Among 12 crystals that contain gallium, one with a volume per atom of 23.4 Å³ within 0.4 Å³ is sought. Candidates are calculated one after the other with PBE using VASP. Values of the mean atomic mass, available beforehand for every candidate, are collected in the table below.

| candidate | mean atomic mass (u) |
|---|---|
| Al5GaSb6 (P31m) | 77.9 |
| Sc3GaN4 (Cm) | 32.6 |
| TiGaNiCu (P4mm) | 60.0 |
| Al3GaIn4As2P6 (Pm) | 59.1 |
| SmCr9Ga4C (I4/mcm) | 60.6 |
| Ga5Sb2PN2 (Cm) | 65.1 |
| Li4GaBSb2 (R-3m) | 44.0 |
| Ga3PN2 (Imm2) | 44.7 |
| Ga3AlAs4 (Pm) | 67.0 |
| LuGaIn2O6 (P-6m2) | 57.0 |
| BaLiGaF6 (P-31c) | 36.4 |
| ZnGaTlO4 (R3m) | 57.6 |

As earlier results for crystals that contain gallium show, those with a higher mean atomic mass mostly have a larger volume per atom as well, and this relationship informs the order in which candidates are examined.

1. The calculation for SmCr9Ga4C, taken first, gives 14.0 Å³.
2. This value is too low, so a crystal with a higher mean atomic mass is considered next: Al5GaSb6, whose mean atomic mass is 77.9 u. It gives 30.2 Å³.
3. Drawing a straight line through the two most recent results, the target corresponds to a mean atomic mass of roughly 70.6 u. Among the candidates left, Ga3AlAs4, with 67.0 u, lies closest, and its calculation gives 23.7 Å³.

The result matches the target of 23.4 Å³ within the tolerance, so this crystal is identified as the one sought.